We have 10 crystals that contain manganese and want the one with a shear modulus of 39 GPa, allowing 3 GPa. The shear modulus is calculated with PBE in the unnamed plane-wave code for one candidate at a time.

The table below lists the volume per atom for each candidate, taken from earlier calculations.

```
candidate         structure  volume per atom (Å³)
MnSi                  P2_13                  11.5
MnCdTe2               I-42d                  33.9
MnZnS2                   Cm                  20.6
Mn7FeNi8               Fmmm                  12.3
TiMn2Mo             Heusler                  13.2
Ti2MnFe              P4/mmm                  13.1
MnS               rock salt                  16.5
SrMn2O4              I4_1/a                  12.7
Mn2CoSi               F-43m                  11.1
MnHgO3     cubic perovskite                  11.0
```

Among crystals that contain manganese, earlier results show the shear modulus mostly falling as the volume per atom rises: a larger volume per atom usually means a lower shear modulus. This guides the search. We start with MnSi. Its shear modulus is 143 GPa. Since we are above the target, we move to a larger volume per atom and try MnCdTe2, with a volume per atom of 33.9 Å³. This gives 12 GPa. That is too low, so the next candidate should have a smaller volume per atom: MnZnS2, with 20.6 Å³. It gives 24 GPa. We need a higher result, which points to a smaller volume per atom. MnS, with 16.5 Å³, gives 40 GPa. The result is within the tolerance, and this crystal is the one the search was after.